# Mean nearest-neighbour distance among crystals that contain silicon

The question addressed here is which of 11 crystals that contain silicon has a mean nearest-neighbour distance of 2.4227 Å, within 0.0300 Å. The mean nearest-neighbour distance is calculated for one candidate at a time with PBEsol in GPAW. The table below gives the mean atomic mass, known in advance, for every candidate.

```
candidate	mean atomic mass (u)
ZrSi5Ge6 (P3m1)	55.6
SiGe3O8 (P3m1)	31.2
SiC (R-3m)	20.0
Ti2SiGe3 (P2/c)	57.0
Mg2SiGeO6 (Cm)	24.5
LaCeCo2Si2 (P4mm)	75.5
HfCoSi (half-Heusler)	88.5
SnGeSiC (R3m)	57.9
HfNiSi (half-Heusler)	88.4
ZrSi4Ge4C (Cm)	50.6
Si3Ge2C (Cm)	40.3
```

Earlier results for crystals that contain silicon show that those with a higher mean atomic mass mostly have a larger mean nearest-neighbour distance, and this tendency guides the choice of candidates.

Starting with Ti2SiGe3, the calculated mean nearest-neighbour distance amounts to 2.5888 Å. As the result is too high, Si3Ge2C is chosen next, its mean atomic mass of 40.3 u being lower. It produces 2.1098 Å. The last two results, taken along a straight line, suggest a mean atomic mass near 51.2 u. Among those not yet calculated, ZrSi4Ge4C comes closest at 50.6 u. Its result is 2.2097 Å. Since the value falls short of the target, the search turns to a crystal with a higher mean atomic mass, namely ZrSi5Ge6 (55.6 u). The result is 2.4232 Å. Accordingly, this is the crystal sought, and no further candidates need to be examined.